Adjusting pressure to obtain a given mean nearest-neighbour distance for NiPdPt2Si4 (Pm)

At which pressure does the mean nearest-neighbour distance of NiPdPt2Si4 (Pm) come to 2.340 Å, within 0.003 Å? I settle this with PBE calculations in VASP. The set of settings I can compute is fixed to 0, 5, 10, 15 and 20 GPa, and no other setting can be checked.

I start at 0 GPa. The result is 2.394 Å.

So far the value is too high. It is known that pressure usually brings the atoms closer together. I therefore choose 5 GPa as the next setting and obtain 2.378 Å.

I estimate the target at about 16.9 GPa with a straight line through the previous two runs. Running at 15 GPa, the nearest setting, I obtain 2.350 Å.

From a straight line through the last two results, I expect the target near 18.6 GPa. At 20 GPa, the nearest setting I can use, the result is 2.338 Å.

With this the target is met, and I close the search after four runs.